Goal: a density of 5.9 g/cm³, within 0.2 g/cm³, among 9 crystals that contain zirconium. Method: PET-OMat-S in UPET, applied to one candidate after another.

The mean atomic mass is available for all candidates:

| candidate | mean atomic mass (u) |
|---|---|
| ZrHfMo2O8 (C222) | 49.13 |
| Zr3InCN3 (P4/mmm) | 55.32 |
| Zr4Co4Bi3Sb (P-43m) | 112.44 |
| ZrTi2C3 (Immm) | 37.17 |
| Zr3Ti2N5 (Immm) | 43.94 |
| Zr2InFeCo (Cmmm) | 82.41 |
| Zr7HfC5N3 (Cm) | 57.45 |
| ZrHf3Nb2C3N3 (Pm) | 74.21 |
| Zr3VO8 (Immm) | 37.72 |

For crystals that contain zirconium, mean atomic mass and density tend to rise together. A higher mean atomic mass mostly means a higher density. This trend steers the search. The search begins with ZrHf3Nb2C3N3, which gives 10.4 g/cm³. The result is too high. ZrTi2C3 has a lower mean atomic mass, namely 37.17 u. It comes out at 5.5 g/cm³. Drawing a straight line through the last two results gives about 40.19 u for the mean atomic mass. Of those left, Zr3VO8 (37.72 u) is nearest: 5.0 g/cm³. The rule of thumb does not hold for Zr3VO8. Its result moved away from the target. Clearly, the mean atomic mass is not the only factor. We are below the target. We pick a crystal with a higher mean atomic mass. That is ZrHfMo2O8, with 49.13 u, and it gives 5.8 g/cm³. This is the crystal we wanted. No further candidates are needed.